Target: an electron affinity of 1.83 eV, within 0.10 eV. Candidates: 16 films with (11-20) faces that contain nitrogen. Method: PBE0@PBE in GPAW 26.7.0, one candidate per run. Geometry relaxation had been carried out with PBEsol and was not repeated here.

Values of band gap for each candidate, from earlier calculations, are listed below.

| candidate | crystal structure | film | band gap (eV) |
|---|---|---|---|
| InAlN2(11-20) | P3m1 | 5.0 Å | 2.516 |
| YAlN2(11-20) | P3m1 | 3.4 Å | 3.331 |
| GaAl3N4(11-20) | P3m1 | 4.7 Å | 3.774 |
| MgGeN2(11-20) | P3m1 | 16.0 Å | 2.540 |
| Al2Ga5In3N10(11-20) | – | 8 Å, Al at the surface | 2.854 |
| Ga5In3Sb2N10(11-20) | – | 8 Å, Sb at the surface | 2.952 |
| GaInN2(11-20) | – | 8 Å, In at the surface | 2.374 |
| Ga3AlN4(11-20) | P3m1 | 4.7 Å | 3.428 |
| AlBN2(11-20) | – | 7 Å, Al at the surface | 4.378 |
| GaAlN2(11-20) | R3m | 9.4 Å | 4.038 |
| Al3In2B5N10(11-20) | – | 7 Å, In at the surface | 2.474 |
| GaN(11-20) | wurtzite | 4.8 Å | 3.280 |
| Al2B3SbN6(11-20) | – | 9 Å, Sb at the surface | 4.965 |
| AlGaB2N4(11-20) | P3m1 | 5.7 Å | 4.052 |
| AlGa2N3(11-20) | P3m1 | 6.3 Å | 3.877 |
| Ga5In3As2N10(11-20) | – | 8 Å, As at the surface | 2.753 |

Among films with (11-20) faces that contain nitrogen, a larger band gap has mostly been found together with a smaller electron affinity in earlier results. This trend is used to select candidates. GaAlN2(11-20) is calculated first and gives 2.96 eV. Since the value is above the target, AlBN2(11-20) is chosen next for its larger band gap of 4.378 eV. It yields 1.81 eV. The crystal therefore matches the target, and no further candidates are needed.